I searched 14 crystals of three elements for a mean nearest-neighbour distance of 1.9195 Å, allowing 0.0400 Å either way, calculating one candidate at a time with PBE in VASP. The table below gives the known mean atomic mass of every candidate.

| candidate | structure | mean atomic mass (u) |
|---|---|---|
| Sc4GaN5 | C2/m | 31.96 |
| GaAuBi2 | P3m1 | 171.16 |
| Mg2TiO4 | spinel | 22.92 |
| CsAu2Br3 | Cmcm | 127.76 |
| CaBe3O4 | P-62c | 16.39 |
| AlSbP2 | R3m | 52.67 |
| ScNbO4 | P2_1 | 33.64 |
| MgHgSe2 | P-4m2 | 95.71 |
| Ga5AsN4 | I-4m2 | 47.96 |
| TaNb2C3 | P-3m1 | 67.13 |
| ZrHfS4 | Pc | 66.33 |
| Ca6InAu | C2/m | 69.03 |
| TaVO4 | I4_1md | 49.31 |
| InAgO | half-Heusler | 79.56 |

The choice of candidates follows earlier results for crystals of three elements: there, those whose mean atomic mass is higher mostly have a mean nearest-neighbour distance that is larger as well.

I started with CaBe3O4, whose mean nearest-neighbour distance came out as 1.6899 Å.

The value lies below the target, so I went on to ScNbO4, whose mean atomic mass is higher (33.64 u). It gave 2.0122 Å.

Following a straight line through the last two results leads to a mean atomic mass of about 28.68 u. I ran Sc4GaN5, the nearest remaining candidate at 31.96 u, and obtained 2.2198 Å.

The result for Sc4GaN5 moved away from the target, against the rule of thumb, so the mean atomic mass is not all that counts here. I carried on with the search regardless. Since the result was too high, the next candidate needed a lower mean atomic mass. I chose Mg2TiO4, with 22.92 u, and got 1.9258 Å.

That matches the target of 1.9195 Å within the tolerance, which makes this crystal the one sought. The search took four runs.